How to screen point defects in crystals that contain chlorine for a target change in volume per atom

In this example, the question is which of 10 point defects in crystals that contain chlorine has a change in volume per atom of −1.630 %, within 0.200 %. We calculate the change in volume per atom for one candidate at a time, using LDA in VASP.

Since the distance to the site's neighbours of each candidate was calculated earlier, we can list it right away:

```
candidate  crystal structure                                             defect  mean distance to neighbours (Å)
CaLi6Cl8               Fm-3m                         Cd-doped, cell of 30 atoms                             2.77
Mg2SnPCl3             P4/mmm                          S-doped, cell of 28 atoms                             2.74
Li5Br2Cl3               R-3m                          I-doped, cell of 40 atoms                             2.73
K2BrCl                  R-3m                                             25% Se                             3.16
CsCl                    Cmmm     12.5% S, −3% biaxial strain in the (110) plane                             3.64
CaClF                 P4/nmm  12.5% O, +0.75% biaxial strain in the (001) plane                             2.28
BaCaCl2F2               P4mm                                              25% S                             3.31
RbKCl2                P4/mmm                         Sr-doped, cell of 32 atoms                             2.89
CuCl                    Pa-3                          O-doped, cell of 32 atoms                             1.91
Cs4BrCl3                Pmmm                          I-doped, cell of 32 atoms                             3.61
```

Among point defects in crystals that contain chlorine, those with a larger distance to the site's neighbours have mostly shown a larger change in volume per atom in earlier results. That rule guides the choice here.

1. To start, we calculate Sr-doped RbKCl2 and obtain 2.366 %.
2. Because the result is too high, we choose O-doped CuCl, whose distance to the site's neighbours of 1.91 Å is smaller. Its result is −2.411 %.
3. Because the result is too low, we choose I-doped Li5Br2Cl3, whose distance to the site's neighbours of 2.73 Å is larger. Its result is 1.868 %.
4. The value lies above the target. A crystal with a smaller distance to the site's neighbours is therefore next: CaClF with 12.5% O, whose distance to the site's neighbours is 2.28 Å. It gives −0.191 %.

After four runs, it is time to take stock. The rule behind the search, together with the results we have, places the wanted distance to the site's neighbours between 1.91 Å and 2.28 Å. No candidate that is still untried lies in that range. Of everything computed, O-doped CuCl came nearest, at −2.411 %.